The biaxial strain in the (001) plane needed for a target density in LaYTa2O8 (C2)

This search looks for the biaxial strain in the (001) plane at which the density of LaYTa2O8 (C2) hits 7.515 g/cm³ to within 0.010 g/cm³, using MACE-MPA-0 as implemented in MACE. Only -1, 0, +1 and +2 % are available as settings for a run.

Starting point: 0 %, which gives 7.441 g/cm³. The value so far is too low. Since stretching a crystal usually lowers its density, the next setting to try is −1 %, which gives 7.520 g/cm³. That is within the tolerance, so the search ends here. By interpolation between the runs, 7.515 g/cm³ exactly corresponds to about −0.94 %.